I search for the biaxial strain in the (0001) plane that brings the volume per atom of InGaZnO4 (R3m) to 11.347 Å³ ± 0.020 Å³, calculating with PET-OMAD-S+D3(BJ) in UPET. I can run calculations only at the following settings: -1.5, -0.75, 0, +0.75 and +1.5 %.

My first run is at 0 %. It gives 11.515 Å³. Result so far: too high. It is known that stretching a crystal usually gives it more volume, which points to -1.5 %. That run gives 11.336 Å³. This meets the target within the tolerance, which ends the search after two runs. Between the runs, an interpolation puts the exact value of 11.347 Å³ at about -1.408 %.